## Search among crystals of space group I4/mmm that contain nickel for a crystal with a prescribed maximum atomic spin moment

Calculations with FLEUR at the PBE level were carried out candidate by candidate to find which of 11 crystals of space group I4/mmm that contain nickel has a maximum atomic spin moment of 2.745 μB within 0.080 μB. Prior to these calculations, all structures were relaxed with PBEsol. Earlier calculations provide the density of states near the Fermi level for every candidate, as summarized below.

```
candidate  DOS within 0.2 eV of the Fermi level (states/eV per atom)
Ni2Pt                                                           1.52
CoNi2Cu2                                                        1.27
Ni2Cu2Ir                                                        1.40
Ni2Pd                                                           1.55
Fe2NiPt                                                         0.60
FeNi2                                                           0.81
PrNi2B2C                                                        1.56
Fe2CoNi                                                         1.06
FeNi3                                                           0.97
Ni                                                              1.35
CrNi3                                                           0.93
```

The choice among the candidates is guided by earlier results for crystals of space group I4/mmm that contain nickel, in which a higher density of states near the Fermi level mostly came with a smaller maximum atomic spin moment.

The first candidate is Ni, with a calculated maximum atomic spin moment of 0.621 μB.

With the result below the target, we turned to Fe2NiPt, whose density of states near the Fermi level of 0.60 states/eV per atom is lower, and found 2.743 μB.

As this value agrees with 2.745 μB within the tolerance, this is the crystal sought, and the search ends here.